## Finding the pressure that gives TaWAs2Cl2 (P-6m2) a chosen volume per atom

At which pressure does the volume per atom of TaWAs2Cl2 (P-6m2) come to 18.8 Å³, within 0.1 Å³? I used optB88-vdW calculations in CP2K to find out. The answer has to come from runs at 0, 2, 4, 6 and 8 GPa, as I cannot run at any other setting.

At 0 GPa, the first run gives 19.5 Å³. The current value is too high. From physics, pressure lowers the volume per atom. The next setting is therefore 2 GPa, and there the value is 18.8 Å³. That result lies close enough to the target of 18.8 Å³, and the search stops after two runs.